# Finding a target mean nearest-neighbour distance among crystals that contain tin

Among 12 crystals that contain tin, we look for one whose mean nearest-neighbour distance equals 1.8123 Å, within 0.0400 Å, calculating one candidate after another with PBEsol in VASP 6.6.1. The table below lists the known mean atomic mass for every candidate.

```
candidate,structure,mean atomic mass (u)
Si5Ge4Sn3C4,Pm,52.2
Ba2SrSn3O9,Cmmm,57.5
Cu3Ag3Sn2,Pmm2,94.0
GeSn2C,P-4m2,80.5
SiSn3O8,P-4m2,42.7
ZrSi4Ge2SnO16,Cm,30.1
Ti2SnPb3O9,P4/mmm,65.3
GeSn3C2,P6_3mc,75.5
In4Au3Sn,P4mm,146.1
HfGeSn2O8,Pmmm,51.4
GeSnSe2S2,C2,68.9
Ti3Fe6Sn2C,P-3m1,60.7
```

The search draws on earlier results for crystals that contain tin, which show that a higher mean atomic mass mostly comes with a larger mean nearest-neighbour distance. For the first candidate, GeSnSe2S2, the calculation yields a mean nearest-neighbour distance of 2.3080 Å. Since the value is too high, the next choice is SiSn3O8, with a lower mean atomic mass of 42.7 u. The calculation returns 1.7867 Å. This crystal matches the target of 1.8123 Å, so no further candidate is needed.